Among 13 crystals that contain gallium, the aim is one with a band gap of 0.428 eV, give or take 0.100 eV. The band gap is calculated with PW91 in SIESTA for one candidate after another.

Each candidate's formation energy has been calculated before, and the values are listed below.

\begin{tabular}{lr}
\hline
candidate & formation energy (eV/atom) \\
\hline
Ga3AsP2 (Imm2) & -0.401 \\
ZnGa2Se4 (I-4) & -0.683 \\
ScGaSb2 (P3m1) & -0.287 \\
GaInO3 (P6\_3/mmc) & -1.728 \\
Ga7Sb4P3 (R3m) & -0.203 \\
Al4Ga3Sb5As2 (R3m) & -0.236 \\
Mg2Ga3InO8 (R-3m) & -2.166 \\
AlGaInP3 (P3m1) & -0.420 \\
Ga3In4As2P5 (R3m) & -0.290 \\
ScGaAs2 (R-3m) & -0.558 \\
AlGaO3 (R-3c) & -2.391 \\
GaInAsP (R3m) & -0.266 \\
GaCuO2 (P6\_3/mmc) & -1.328 \\
\hline
\end{tabular}

Among crystals that contain gallium, a higher formation energy has mostly gone together with a smaller band gap in earlier results, and that pattern guides the search.

Starting with GaInAsP, the calculation gives 0.000 eV.

To bring the value up, a crystal with a lower formation energy is chosen: ZnGa2Se4, at -0.683 eV/atom. It gives 1.389 eV.

Joining the last two results with a straight line points to a formation energy of roughly -0.394 eV/atom. That makes Ga3AsP2, with -0.401 eV/atom, the next choice. It returns 0.977 eV.

Above the target, then. Next in line is ScGaSb2, chosen for its higher formation energy of -0.287 eV/atom, and it gives 0.385 eV.

This is the crystal the search was looking for, found after four runs.